Search among crystals of space group Immm for a given transverse speed of sound

Which of the 8 crystals of space group Immm reaches a transverse speed of sound of 3.38 km/s, within 0.04 km/s? To answer this, MACE-MPA-0 calculations in MACE are run for one candidate at a time.

The table below lists the mean nearest-neighbour distance for each candidate, taken from earlier calculations.

| candidate | mean nearest-neighbour distance (Å) |
|---|---|
| CoRu2Si6 | 2.338 |
| Ta3NbAl4O16 | 1.957 |
| Ca2MgS3 | 2.724 |
| Mn2Ni5 | 2.497 |
| Hf3V2N5 | 2.158 |
| LuY2N3 | 2.413 |
| Al2InFe3Co6 | 2.451 |
| SiGeSn2O8 | 1.878 |

In earlier results for crystals of space group Immm, the transverse speed of sound is mostly lower where the mean nearest-neighbour distance is larger. This is used to choose the next candidate.

1. First in line is Mn2Ni5, whose transverse speed of sound is 3.04 km/s.
2. Too low. Next comes LuY2N3, whose mean nearest-neighbour distance is smaller, at 2.413 Å, and its result is 4.03 km/s.
3. Drawing a straight line through the two latest results gives a mean nearest-neighbour distance of about 2.468 Å. Among the remaining crystals, Al2InFe3Co6 (2.451 Å) is nearest, with a result of 3.37 km/s.

With this result, the crystal sought has been found.